**Which pressure gives TlPbBrCl2 (Pmma) the wanted volume per atom**

Runs with PBEsol in VASP 6.6.1 determine at which pressure the volume per atom of TlPbBrCl2 (Pmma) equals 33.0 Å³, within 0.5 Å³. We can run calculations only at 0, 1.5, 3 and 6 GPa.

A first run at 6 GPa returns 25.2 Å³. Because pressure lowers the volume per atom, a result that is too low points to 3 GPa as the next setting. That run gives 30.9 Å³. A linear estimate from the last two runs puts the target near 1.9 GPa. We run at 1.5 GPa, the closest available setting, and obtain 32.8 Å³. The result matches the target of 33.0 Å³ within the tolerance, and the search stops after three runs.